# Ba3HfTi2O9 (P4/mmm): locating a target volume per atom as a function of strain along [001] under uniaxial stress

The strain along [001] under uniaxial stress required for the volume per atom of Ba3HfTi2O9 (P4/mmm) to reach 13.66 Å³, within a tolerance of 0.01 Å³, is located by a series of PBE runs in VASP 6.6.1. Calculations were restricted to -1, 0, +1 and +2 %.

The search is started at 0 %, where 13.62 Å³ is obtained. The current value was too low. Given that stretching a crystal usually gives it more volume, a run at +1 % was carried out, and 13.69 Å³ was found. No setting meets the tolerance. The neighbouring settings 0 % and +1 % give results either side of the target of 13.66 Å³, but neither lies close enough. The nearer is +1 %, with 13.69 Å³, and a straight line between the two results reaches 13.66 Å³ at about +0.6 %.